Screening crystals of space group R-3m that contain oxygen for a set Young's modulus

We have 13 crystals of space group R-3m that contain oxygen and want one with a Young's modulus of 209 GPa, give or take 8 GPa. Each candidate gets its own MACE-MPA-0 calculation in MACE 0.3.16.

Each candidate's formation energy comes from earlier calculations and appears in the table below.

```
candidate    formation energy (eV/atom)
LiInAg6O4                       -0.4092
LaCdPO                          -1.8839
Cu3AuO2                         -0.3775
NaPd2O3                         -0.8925
Al3InCd2O8                      -2.3132
RbKSn2O3                        -1.5562
TiNbO4                          -2.6923
Nb2CO                           -1.2254
La4Zr3HfO14                     -3.6762
ScIn3Cd2O8                      -1.9366
ScGaCu2O4                       -1.9673
BaCaC2O6                        -2.4290
La4Hf3TiO14                     -3.6936
```

The search draws on a trend in earlier results for crystals of space group R-3m that contain oxygen. Those with a higher formation energy mostly show a lower Young's modulus.

We begin with Cu3AuO2, which gives 13 GPa. To raise the value, we try La4Zr3HfO14, with a formation energy of -3.6762 eV/atom, which is lower. It returns 213 GPa. With that, the search finds its crystal and ends.